We sought the biaxial strain in the (001) plane at which the band gap of MgSn5O6 (P4mm) reaches 0.668 eV, within 0.020 eV, using PBE+D3(BJ) calculations in SIESTA. The crystal structures used in these calculations had previously been relaxed at the r2SCAN+D3(BJ) level. Runs can be carried out only at -0.8, 0, +0.8 and +1.6 %, with no intermediate settings.

The first run, at 0 %, gives 0.427 eV. The result lies below the target. Because the direction of change is not yet known, a second run at +1.6 % was performed, which gives 0.655 eV. This agrees with the target of 0.668 eV within the tolerance, and the search therefore ends here.